### Which of the point defects in crystals that contain sulfur has the desired change in volume per atom?

The aim was to find, among 13 point defects in crystals that contain sulfur, a crystal whose change in volume per atom is 1.1 % to within 0.1 %. Each candidate was calculated separately using PBE+D3(BJ) in GPAW 26.7.0.

Listed here is the distance to the site's neighbours of each candidate, as obtained in earlier calculations.

| candidate | crystal structure | defect | mean distance to neighbours (Å) |
|---|---|---|---|
| WMo3Se2S6 | Pmm2 | Br-doped, cell of 24 atoms | 2.6069 |
| TaMoSe2S2 | P3m1 | Al-doped, cell of 24 atoms | 2.5055 |
| TiSn2Se4S2 | P3m1 | 12.5% Nb | 2.4914 |
| W4Se3S5 | P3m1 | Mo-doped, cell of 36 atoms | 2.4652 |
| TiSn3SeS7 | P3m1 | Bi-doped, cell of 36 atoms | 2.7093 |
| WMoTe2S2 | P3m1 | 25% Cl | 2.5751 |
| VMoSeS3 | P3m1 | Ga-doped, cell of 24 atoms | 2.5152 |
| NbW3S8 | Pmm2 | Te-doped, cell of 24 atoms | 2.7365 |
| Ge5Se3S7 | P3m1 | 14.3% Cl | 2.6495 |
| GaS | P6_3/mmc | As-doped, cell of 32 atoms | 2.3982 |
| Pt4TeSe5S2 | Cm | 25% As | 2.5399 |
| Mo4Te3SeS4 | P3m1 | 25% Cl | 2.5537 |
| PtSeS | P3m1 | Bi-doped, cell of 24 atoms | 2.7749 |

Earlier results for point defects in crystals that contain sulfur show that those with a larger distance to the site's neighbours mostly also have a larger change in volume per atom, and this is used to guide the choice of candidates.

1. The calculation for Mo-doped W4Se3S5, the first candidate, gives −0.1 %.
2. Too low, so WMoTe2S2 with 25% Cl was next, as its distance to the site's neighbours of 2.5751 Å is larger. The result was 1.1 %.

WMoTe2S2 with 25% Cl meets the target with 1.1 %, after two runs.